We searched 14 crystals of space group Cmcm for one with a Debye temperature of 215 K, within 20 K, calculating the Debye temperature of each candidate in turn with PET-OMAD-S in UPET 0.3.1.

The table below gives the mean nearest-neighbour distance for each candidate, taken from calculations made earlier.

| candidate | mean nearest-neighbour distance (Å) |
|---|---|
| LaPt | 2.98 |
| SrCaZnN2 | 2.07 |
| HfSi | 2.55 |
| VAlO4 | 1.74 |
| Li2CrO4 | 1.75 |
| K2AgP | 2.87 |
| YGe | 2.80 |
| VGaO4 | 1.75 |
| TiSi | 2.46 |
| ZrNi | 2.62 |
| LiTi2N3 | 1.93 |
| BaSn | 3.27 |
| YSc2In2N5 | 2.26 |
| VInO4 | 1.78 |

Previous results for crystals of space group Cmcm pointed to a lower Debye temperature in those with a larger mean nearest-neighbour distance, and this served as the guide for the search.

The first candidate was SrCaZnN2, whose Debye temperature came out at 381 K.

The result was above the target, and we moved to a larger mean nearest-neighbour distance with HfSi (2.55 Å), which gave 361 K.

Because the last result was too high, LaPt, with a larger mean nearest-neighbour distance of 2.98 Å, was calculated next and gave 92 K.

Drawing a straight line through the last two results gave a mean nearest-neighbour distance of about 2.78 Å for the target. We chose YGe, whose mean nearest-neighbour distance of 2.80 Å was nearest among those left, and obtained 348 K.

A straight line through the last two results put the target at a mean nearest-neighbour distance of about 2.89 Å. Of the candidates left, K2AgP came nearest, at 2.87 Å, and it gave 221 K.

This time the target was met: K2AgP gave 221 K, after five runs in total.